We looked for an effective hole mass of 1.198 mₑ, within 0.080 mₑ, among 15 crystals of space group Pm. One candidate at a time was calculated with PBEsol in GPAW.

For each candidate, the minimum direct gap has been calculated previously. The values are collected below.

```
candidate      minimum direct gap (eV)
In4SeS3                          1.332
TaNbV2O10                        1.440
KNaH2O2                          2.881
LaScInBiO6                       2.048
La8Se3N4O3                       1.440
Pb2SeSO6                         2.848
ZnAl2SnN4                        0.796
ZnCdCu4Si2Se8                    0.411
LaYScBiO6                        1.991
ZrHfGe2O8                        3.951
Al3Ga2InSb6                      0.579
Cd8Se7S                          0.554
TiSn2Pb3O9                       1.990
MgZnCd2O4                        0.487
Zn2Pb2Se3S                       0.940
```

Among crystals of space group Pm, a larger minimum direct gap mostly goes with a larger effective hole mass, according to earlier results. We use this to guide the search.

We started with Zn2Pb2Se3S, which gave 0.587 mₑ. To raise the result, the next candidate needed a larger minimum direct gap. La8Se3N4O3, with 1.440 eV, gave 1.200 mₑ. It is therefore the crystal that was looked for. The search required two runs.